### Locating a crystal with a specified transverse speed of sound among crystals of space group I4/m

This search aimed to find, among 8 crystals of space group I4/m, one whose transverse speed of sound came within 0.090 km/s of 5.060 km/s. Each candidate was calculated in turn with PBE using VASP. The table below lists the volume per atom of the candidates, as obtained in earlier calculations.

```
candidate,volume per atom (Å³)
Mg4ZnO5,9.703
Mg4ZnS5,17.600
YSc4N5,12.206
Tl2Te5,37.725
Mg4ZnSe5,20.587
Sc4InN5,11.840
YIn4N5,13.420
YAl4N5,9.942
```

Earlier results for crystals of space group I4/m showed that those with a larger volume per atom mostly had a lower transverse speed of sound, and this guided the choice of candidates.

The first candidate was Tl2Te5, whose transverse speed of sound came out as 0.926 km/s.

The result was too low. A candidate with a smaller volume per atom was therefore chosen, YIn4N5 at 13.420 Å³, and it gave 3.455 km/s.

Since the result was too low, the next candidate was chosen with a smaller volume per atom. This was Mg4ZnO5 (9.703 Å³), which gave 5.033 km/s.

It was thus the crystal the search had aimed at, and no further candidates were examined.